Which of 10 films that contain bismuth has a work function of 4.27 eV, within 0.02 eV? To find out, we calculate the work function with PBE in VASP 6.6.1, one candidate at a time. The table below lists the mean nearest-neighbour distance for each candidate, taken from earlier calculations.

| candidate | crystal structure | film | mean nearest-neighbour distance (Å) |
|---|---|---|---|
| In5Bi2As3(001) | – | 14 Å, Bi at the surface | 2.86 |
| AlNiPdBi(100) | Pmn2_1 | 8.3 Å | 2.52 |
| PdBi(11-20) | NiAs type | 6.5 Å | 2.80 |
| MnBi(10-10) | NiAs type | 11.2 Å | 2.82 |
| ZrInCuBi(100) | P4/nmm | 8.4 Å | 2.79 |
| Ge2SnBi3(100) | – | 9 Å, Ge at the surface | 3.08 |
| In3BiSb2(100) | – | 7 Å, Sb at the surface | 3.13 |
| TlBi2(11-20) | P6/mmm | 5.8 Å | 3.22 |
| Pd2BiSb(11-20) | P-6m2 | 6.3 Å | 2.71 |
| SnBi(100) | – | 9 Å, Sn at the surface | 3.12 |

Our choice was guided by earlier results for films that contain bismuth, which show that those with a larger mean nearest-neighbour distance mostly have a smaller work function.

We start with Ge2SnBi3(100). Its work function is 4.24 eV. We need to bring the value up, so the next crystal should have a smaller mean nearest-neighbour distance. We pick MnBi(10-10) (2.82 Å) and get 4.27 eV. That matches the target of 4.27 eV, and so this crystal is the one sought. The search took two runs in total.